**Share of Mg replaced by Zn as a handle on the band gap of MgCN2 (R-3m)**

For MgCN2 (R-3m), the task is to tune the share of Mg replaced by Zn until the band gap is 2.62 eV to within 0.10 eV. The calculations were done with PBEsol in the unnamed code. Runs are limited to 0, 33.3, 66.7 and 100 %, and no other settings are available.

Starting at 100 %, the result is 2.00 eV.

Since the first run used an extreme setting and its value was too low, the search can only move one way from there. The next run, with 66.7 %, gave 2.34 eV.

A straight-line fit to the last two runs points to about 39 %. The nearest setting is 33.3 %, with a result of 2.88 eV.

That's where the search stops, with no setting inside the tolerance. The target, 2.62 eV, lies between what 33.3 % and 66.7 % give, and those two are neighbours. 33.3 % is the closer of the pair at 2.88 eV, and linear interpolation puts the crossing near 49 %.